Target: density of Ga5InN6 (P3m1) equal to 6.46 g/cm³ within 0.02 g/cm³, varying biaxial strain in the (0001) plane. Method PBEsol, code VASP. The setting can only take the values -1.5, 0, +1.5 and +3 %.

First run, at 0 %: 6.31 g/cm³. The value so far is too low. Since stretching a crystal usually lowers its density, the next setting to try is -1.5 %, which gives 6.45 g/cm³. That is close enough to 6.46 g/cm³ to be within the tolerance, so no further runs are needed.